# Search for the biaxial strain in the (001) plane that gives AlGaO3 (Cm) a target mean nearest-neighbour distance

At which biaxial strain in the (001) plane does AlGaO3 (Cm) have a mean nearest-neighbour distance of 1.8326 Å? A deviation of up to 0.0007 Å is accepted. The search uses PBEsol calculations run in VASP. Only the settings -1, 0, +1 and +2 % are available for runs.

The first run is made at 0 %. It gives 1.8273 Å.

Status: the value is too low. Known relation: stretching a crystal usually moves its atoms apart. Next setting: +1 %. Result: 1.8321 Å. The condition is fulfilled. No further runs are needed.